### Finding the strain along [001] under uniaxial stress at which Al2SiO5 (P-1) reaches a given density

Consider Al2SiO5 (P-1). Calculations with SevenNet-0+D3(BJ) in SevenNet are used to find the strain along [001] under uniaxial stress at which its density equals 3.58 g/cm³, to within 0.01 g/cm³. In this exercise the calculations can be carried out only at the settings -3, -1.5, 0, +1.5 and +3 %, so the answer must be chosen from among these values.

A first calculation at 0 % yields 3.62 g/cm³.
So far the value is too high. Since stretching a crystal usually lowers its density, the next setting should lie on the side that corrects this, and we therefore try +1.5 %, which gives 3.60 g/cm³.
From a linear estimate through the last two runs, the target should lie near +3.0 %. The closest setting on offer is +3 %, which gives 3.57 g/cm³.
This is within the tolerance of the target, so the search ends here.

The table below lists all the runs described above, in the order in which they were made.

| strain (%) | density (g/cm³) |
|---|---|
| 0 | 3.62 |
| 1.5 | 3.60 |
| 3 | 3.57 |